### How the biaxial strain in the (0001) plane controls the mean nearest-neighbour distance of CaCd2P2 (P-3m1)

For CaCd2P2 (P-3m1), where does the mean nearest-neighbour distance hit 2.69 Å, to within 0.01 Å, as we vary the biaxial strain in the (0001) plane? We find out with PBEsol in VASP 6.6.1. We're limited here, because the only settings available for a run are -1.2, 0, +1.2 and +2.4 %.

The first run is at -1.2 %, and it comes out at 2.65 Å. What we have so far is too low. Physics helps here: stretching a crystal usually moves its atoms apart. Following that, the next setting is 0 %, and it gives 2.67 Å. The linear estimate from the last two runs is about +1.2 %. We take +1.2 %, as close as we can get, which gives 2.69 Å. That is close enough, and with three runs made the search is finished.